Finding a crystal with a chosen minimum direct gap among crystals of three elements

Among 15 crystals of three elements, one with a minimum direct gap of 0.80 eV is wanted. Results within 0.20 eV count as a match. The minimum direct gap comes from TPSS calculations in VASP, done for one candidate after another. The table below lists the formation energy of each candidate. These values come from earlier calculations.

\begin{tabular}{lrr}
\hline
candidate & structure & formation energy (eV/atom) \\
\hline
Hf2GeN4 & P-3m1 & -0.75 \\
Zr3Si3N8 & R3 & -1.14 \\
CsSnI3 & cubic perovskite & -1.06 \\
YAlO3 & R-3c & -3.44 \\
CuSbF4 & R-3m & -1.65 \\
YAlN2 & R-3m & -1.35 \\
PbTiO3 & cubic perovskite & -2.37 \\
Ga4As3P & Pm & -0.34 \\
SrHfO3 & cubic perovskite & -3.43 \\
NaLiCl2 & P4/mmm & -1.82 \\
Ga4CO4 & Cmc2\_1 & -1.41 \\
HfSiC2 & R3m & -0.11 \\
Mg3SeS2 & I4/mmm & -1.49 \\
ZnSnO3 & R3c & -1.64 \\
SiGeO4 & Cmmm & -2.20 \\
\hline
\end{tabular}

Among crystals of three elements, a higher formation energy mostly goes with a smaller minimum direct gap. This is known from earlier results. It helps us choose the next candidate.

1. First, YAlN2 is calculated. The result is 2.10 eV.
2. This result is too high. So the next candidate should have a higher formation energy. I chose Ga4As3P, with a formation energy of -0.34 eV/atom. It gives 0.73 eV.

The target of 0.80 eV is met within the tolerance. The search over crystals took two runs.